Goal: find, among 12 crystals of space group I-4m2, a crystal whose elastic constant C13 is 49.58 GPa within 1.00 GPa. Calculations use PET-OMat-S+D3(BJ) in UPET, one candidate at a time. Volumes per atom for each candidate, from earlier calculations:

```
candidate   volume per atom (Å³)
GaIn2N3                     14.2
AlIn4As5                    27.3
GaIn2As2P                   25.7
Zn5Te3Se2                   25.9
GaIn2P3                     23.7
ZnCd2Te3                    32.4
ZnCd6S7                     24.3
Mg3TeSe2                    28.1
Al5Sb2P3                    23.5
ZnHg2Te3                    32.7
Al5As2P3                    21.2
Zn2CdTe2Se                  28.2
```

Within crystals of space group I-4m2, earlier results mostly pair a larger volume per atom with a lower elastic constant C13. The selection follows this.

First candidate: Zn5Te3Se2, with an elastic constant C13 of 43.18 GPa. Below target, so the next pick is ZnCd6S7, whose volume per atom, 24.3 Å³, is smaller. Result: 54.34 GPa. The two most recent results, joined by a straight line, point to a volume per atom of roughly 25.0 Å³. GaIn2As2P, with 25.7 Å³, is the nearest remaining candidate, and its calculation gave 49.16 GPa. Close enough to 49.58 GPa. This crystal is the one, found after three runs.